### Screening crystals of space group Pm by volume per atom

Among 13 crystals of space group Pm, we seek one whose volume per atom is 23.05 Å³ within 0.70 Å³, calculating candidates one by one with r2SCAN+D3(BJ)-ATM in the unnamed plane-wave code. The mean atomic mass is already known for every candidate and is listed in the following table.

\begin{tabular}{lr}
\hline
candidate & mean atomic mass (u) \\
\hline
Sn4Se7S & 88.3 \\
Ga2In2BiSbAs2 & 106.2 \\
HfSi2GeO8 & 36.3 \\
ZrTiSe3S3 & 59.0 \\
TiSnSe2S2 & 64.8 \\
Ga3InN4 & 47.5 \\
Ga4Se3S & 68.5 \\
SiGe5N8 & 35.9 \\
ZrTiS6 & 41.4 \\
Ti3IrSi4 & 56.0 \\
W4Te3Se5 & 126.1 \\
GaIn3Sb2AsP & 95.4 \\
LaBr2Cl & 83.5 \\
\hline
\end{tabular}

Among crystals of space group Pm, a higher mean atomic mass has generally gone together with a larger volume per atom in earlier results. The search makes use of this. First in line is HfSi2GeO8, with a calculated volume per atom of 9.26 Å³. The value lies below the target, and GaIn3Sb2AsP, whose mean atomic mass of 95.4 u is higher, is tried next. The result is 28.99 Å³. Joining the last two results by a straight line suggests a mean atomic mass near 77.6 u. Among those left, LaBr2Cl (83.5 u) is the nearest and gives 29.52 Å³. The result for LaBr2Cl has moved away from the target, contrary to the rule of thumb, so the mean atomic mass is evidently not all that matters. The search continues nonetheless. To lower the result, a candidate with a lower mean atomic mass is needed, and Ti3IrSi4 (56.0 u) is calculated next, giving 14.18 Å³. Of the candidates not yet calculated, Ga4Se3S, with a mean atomic mass of 68.5 u, lies nearest to the linear estimate of 71.9 u. It gives 24.00 Å³. A linear estimate places the target at a mean atomic mass of about 67.3 u, and the remaining candidate nearest to it is TiSnSe2S2, whose mean atomic mass is 64.8 u. Its result is 23.22 Å³. This is the crystal that was sought, and the search ends after six runs.